Here the goal is a volume per atom of 11.36 Å³ for LaGa2BiO6 (P4/mmm), within 0.03 Å³, and the setting to vary is pressure. All runs use PBE in Quantum ESPRESSO 7.5. The available runs are at 0, 2.5, 5 and 10 GPa, and computing at any other setting was not possible.

First try: 0 GPa, which gives 11.94 Å³. Given that pressure lowers the volume per atom and that the result is too high, 5 GPa is next. That run returned 11.62 Å³. From a linear estimate through the last two runs, the target should be near 9.1 GPa. The closest available setting, 10 GPa, gives 11.35 Å³. Close enough: the result is within tolerance, and three runs were needed in total.

All runs in one place, in the order they were done:

```
pressure (GPa)  volume per atom (Å³)
0                              11.94
5                              11.62
10                             11.35
```